The question: which of 11 point defects in crystals that contain cadmium has a maximum gap near the Fermi level of 0.50 eV, within 0.02 eV? The maximum gap near the Fermi level is calculated with PBEsol in the unnamed code, for one candidate at a time.

The table shows the distance to the site's neighbours for every candidate, taken from earlier calculations.

```
candidate,crystal structure,defect,mean distance to neighbours (Å)
MgCdSeS,Pmm2,"N-doped, cell of 32 atoms",2.0890
Cd3TeSe2,Cmc2_1,"Cl-doped, cell of 36 atoms",2.8025
CdSiP2,I-42d,"Au-doped, cell of 40 atoms",2.4282
BeCdGe2P4,I-4,"Ag-doped, cell of 40 atoms",2.4017
In2CdO4,spinel,"Zn-doped, cell of 56 atoms",2.1018
CdSiAs2,I-42d,"Ge-doped, cell of 32 atoms",2.4946
CdSnO3,R-3,"Sb-doped, cell of 40 atoms",2.0300
Mg2ZnCdO4,P3m1,6.25% Cl,2.3809
CdS,wurtzite,"Bi-doped, cell of 36 atoms",2.7969
MgCd3Te4,R3m,25% As,2.6405
Mg2Cd3Se5,I-4m2,"Bi-doped, cell of 50 atoms",2.8201
```

Earlier results for point defects in crystals that contain cadmium show a pattern. Those with a larger distance to the site's neighbours mostly have a smaller maximum gap near the Fermi level. This guides our choice. Zn-doped In2CdO4 comes first. Its maximum gap near the Fermi level is 0.75 eV. This is above the target. Next comes Ag-doped BeCdGe2P4, whose distance to the site's neighbours is larger: 2.4017 Å. It gives 0.79 eV. Ag-doped BeCdGe2P4 does not follow the rule of thumb. Its result is further from the target. Other things besides the distance to the site's neighbours matter, so we press on. A larger distance to the site's neighbours should bring the value down. So we try Bi-doped CdS, at 2.7969 Å. The result is 0.23 eV. The last two results, joined by a straight line, point to a distance to the site's neighbours of roughly 2.6064 Å. Next: MgCd3Te4 with 25% As (2.6405 Å), result 0.51 eV. This crystal meets the target of 0.50 eV. The search is complete.